Using UPET with PET-OMAD-S, we calculate the mean nearest-neighbour distance of 12 crystals of space group P3m1 that contain sulfur, one at a time, looking for a value of 2.1648 Å within 0.0200 Å. We already know the mean atomic mass of all the candidates. The values are listed below.

```
candidate   mean atomic mass (u)
MgCu2SeS2                     49
Zn3CdS4                       55
MgCd3Se2S2                    73
CdHg5Te3S3                   133
Zn3TeS2                       65
MgBeCdS3                      40
Zn3SeS2                       57
LuCuS2                        76
Hg8SeS7                      119
Zn3Cd3TeS5                    68
MgHg2Te2S                    119
NaLiSO                        19
```

For crystals of space group P3m1 that contain sulfur, previous calculations suggest that the mean atomic mass and the mean nearest-neighbour distance tend to rise together. We choose the next candidate on that basis. The search begins with LuCuS2, for which the result is 2.3616 Å. This is too high, so the next candidate should have a lower mean atomic mass: MgCu2SeS2, with 49 u. It gives 2.2995 Å. To bring the value down, we pick a crystal with a lower mean atomic mass: NaLiSO, at 19 u. This gives 2.0087 Å. The last two results, joined by a straight line, point to a mean atomic mass near 35 u. We therefore try MgBeCdS3 (40 u), the nearest remaining candidate, and obtain 2.2845 Å. Over four runs, no crystal matched. Taking the results and the search rule together, the mean atomic mass of the crystal sought ought to lie between 19 u and 40 u. No candidate left untried has a value in that range, so the search ends here. The best result was 2.2845 Å, for MgBeCdS3.